### A target maximum zone-centre phonon frequency without LO shift among crystals of space group R3m

The task is to identify which of 10 crystals of space group R3m reaches a maximum zone-centre phonon frequency without LO shift of 716 cm⁻¹ within 20 cm⁻¹. Calculations with SevenNet-0 in SevenNet treat one candidate at a time. The bulk modulus of the candidates, as obtained in earlier calculations, is summarised in the following table.

```
candidate   bulk modulus (GPa)
TiTaSiC                  184.4
ZrSn3TeS7                 29.2
SiSnC2                   186.1
BaScNbSnO6               112.4
Co2CuAg                  119.7
Sc2Cd3O6                 120.1
Ga7Sb2P5                  60.7
In7Sb2P5                  43.6
Al7Sb2P5                  71.6
Zn3CdHgS5                 60.5
```

Among crystals of space group R3m, a higher bulk modulus mostly goes with a higher maximum zone-centre phonon frequency without LO shift, according to earlier results. The search makes use of this.

Starting with ZrSn3TeS7, the maximum zone-centre phonon frequency without LO shift is found to be 297 cm⁻¹. Too low a value calls for a higher bulk modulus, so TiTaSiC (184.4 GPa) follows. It gives 596 cm⁻¹. To raise the value, the next candidate is SiSnC2, with a higher bulk modulus of 186.1 GPa. Its result is 713 cm⁻¹. The crystal therefore meets the requirement, and no further candidate is examined.